## Screening crystals of space group Imm2 by formation energy

Of 8 crystals of space group Imm2, we looked for one with a formation energy of −2.99 eV/atom to within 0.10 eV/atom, calculating the formation energy with PBE in Quantum ESPRESSO 7.5 for one candidate at a time.

Earlier calculations had given the mean nearest-neighbour distance for every candidate, as listed below.

| candidate | mean nearest-neighbour distance (Å) |
|---|---|
| Si8GeC | 2.264 |
| ZrNb2V2N5 | 2.107 |
| TiSiGe | 2.708 |
| Co4S5F3 | 2.112 |
| Hf2CoPt2Si4 | 2.454 |
| LaScAl2O6 | 1.974 |
| AlGa2As3 | 2.483 |
| Al2GaAs2P | 2.418 |

In earlier results for crystals of space group Imm2, the formation energy was mostly higher when the mean nearest-neighbour distance was larger. The candidates were chosen with this in mind.

1. We started with Al2GaAs2P, which gave −0.47 eV/atom.
2. Since the result was too high, we chose LaScAl2O6, with a smaller mean nearest-neighbour distance of 1.974 Å. It gave −3.19 eV/atom.
3. The value fell short of the target, so we moved to a larger mean nearest-neighbour distance and took Co4S5F3 (2.112 Å), which gave −0.65 eV/atom.
4. The value exceeded the target, so we moved to a smaller mean nearest-neighbour distance and took ZrNb2V2N5 (2.107 Å), which gave −1.11 eV/atom.

The search closed after four runs without a result. Judged by the values obtained and the rule guiding the search, the mean nearest-neighbour distance sought lay between 1.974 Å and 2.107 Å. None of the candidates not yet computed fell within those limits. The closest value was −3.19 eV/atom, for LaScAl2O6.